The task is to find the biaxial strain in the (100) plane at which Li4Fe3MoP4 (Amm2) has a mean nearest-neighbour distance of 2.369 Å, to within 0.003 Å. The calculations use PBE in VASP. Keep in mind that runs are possible only at -3, -2, -1 and 0 %.

At 0 %, the starting point, the result is 2.383 Å. The current value is too high, and since stretching a crystal usually moves its atoms apart, we choose −2 % for the next run. It yields 2.350 Å. Fitting a straight line through the last two results gives about −0.8 %. The next run is at −1 %, as close as we can get, and it gives 2.367 Å. That is within the tolerance, and the search ends here.